Among 9 crystals of space group Amm2, one with a formation energy of -1.3756 eV/atom (tolerance 0.0500 eV/atom) is wanted. Candidates are calculated singly with PBE in VASP.

Previous calculations provide the mean nearest-neighbour distance of every candidate, as listed below.

```json
[
  {"candidate": "ZrHfTiCN2", "mean nearest-neighbour distance (Å)": 2.223},
  {"candidate": "ScZr2Ru3P3", "mean nearest-neighbour distance (Å)": 2.545},
  {"candidate": "Cs3RbPd2Bi2As2", "mean nearest-neighbour distance (Å)": 3.018},
  {"candidate": "BaZrGa2Pb2", "mean nearest-neighbour distance (Å)": 2.980},
  {"candidate": "ZrNbGe2O6", "mean nearest-neighbour distance (Å)": 1.946},
  {"candidate": "In4AsP3", "mean nearest-neighbour distance (Å)": 2.591},
  {"candidate": "TaNb4W8Mo", "mean nearest-neighbour distance (Å)": 2.753},
  {"candidate": "HfTi3S7O", "mean nearest-neighbour distance (Å)": 2.264},
  {"candidate": "AlIn3Sb4", "mean nearest-neighbour distance (Å)": 2.787}
]
```

In earlier results for crystals of space group Amm2, the formation energy is mostly higher where the mean nearest-neighbour distance is larger. The search relies on this within these crystals.

1. Starting with TaNb4W8Mo, we obtain a formation energy of -0.0678 eV/atom.
2. Too high. The next candidate, HfTi3S7O, has a smaller mean nearest-neighbour distance of 2.264 Å and gives -1.4105 eV/atom.

HfTi3S7O gives -1.4105 eV/atom, which meets the target of -1.3756 eV/atom. In total this needed two runs.